For SrBiSbO6 (P312), the pressure giving a lattice parameter c of 5.44 Å within 0.04 Å is located by calculations with PBE+D3 in CP2K 2026.2. Runs can be performed at 0, 5, 10, 15 and 20 GPa, and at no other setting.

The search starts at 10 GPa, with a result of 4.99 Å. It is known that pressure usually shortens the lattice parameters. As the value was too low, the search moved to 5 GPa, and the result was 5.19 Å.

A straight line through the last two runs reaches the target at about -1.2 GPa. The nearest available setting is 0 GPa, which gives 5.42 Å. This is within the tolerance, and the search was stopped after three runs.